Among 13 films with (001) faces, one with an electron affinity of 3.42 eV, within 0.10 eV, is to be found. Candidates are calculated one at a time with PBE in GPAW 26.7.0. Known band gap of the candidates, from previous calculations:

```
candidate,crystal structure,film,band gap (eV)
HfO2(001),P2_1/c,10.5 Å,4.288
Ge(001),diamond,"4.3 Å, H-capped",2.043
CsCl(001),rock salt,14.2 Å,4.634
SrTe2(001),Pa-3,15.9 Å,1.530
ScN(001),rock salt,4.5 Å,0.516
SiGeSn2(001),C2/m,"7.5 Å, H-capped",0.748
CoSbS(001),P2_13,8.8 Å,0.150
Mg2TeSe(001),–,"12 Å, Se at the surface",1.075
NaMnF4(001),P2_1/c,8.4 Å,1.620
KNaTe(001),Pnma,4.7 Å,1.857
NbNO(001),P2_1/c,5.1 Å,1.616
ZrHfO4(001),P2_1,15.8 Å,2.900
SiGe(001),Pnma,"6.8 Å, H-capped",0.944
```

The choice was guided by earlier results for films with (001) faces: where the band gap is larger, the electron affinity is mostly smaller.

The first candidate is HfO2(001), with an electron affinity of 2.88 eV.

Since the last value falls short of the target, a candidate with a smaller band gap is chosen. ZrHfO4(001) (2.900 eV) gives 1.64 eV.

Contrary to the rule of thumb, the value for ZrHfO4(001) lies further from the target. Evidently more than the band gap matters. The search proceeds. To bring the result up, Mg2TeSe(001) is calculated next, with a smaller band gap of 1.075 eV. It gives 3.78 eV.

Linear estimate: a band gap of about 1.382 eV. Nearest remaining candidate: SrTe2(001), at 1.530 eV. Result: 3.49 eV.

With this, a crystal matching the target of 3.42 eV is identified. The search ends here.